### Finding the biaxial strain in its plane at which HfPt3Se8 (single layer) reaches a target electron affinity

We want the biaxial strain in its plane at which HfPt3Se8 (single layer) has an electron affinity of 4.85 eV. A tolerance of 0.01 eV is allowed. The runs use optB86b-vdW in VASP. These calculations start from structures relaxed with PBEsol. The setting is limited to a fixed set. It can take 0, +0.8, +1.6 and +2.4 %, and nothing in between.

At 0 %, the first run gives 4.74 eV.

As the first run was made at an end of the range and fell short, there is just one direction left to explore. Trying +1.6 % gives 4.81 eV.

From the last two runs, a linear estimate gives about +2.51 %. The closest setting we can use is +2.4 %. This gives 4.85 eV.

This meets the target of 4.85 eV. The search took three runs.

The table sums up the runs. The rows follow the order of calculation.

```
strain (%)	electron affinity (eV)
0	4.74
1.6	4.81
2.4	4.85
```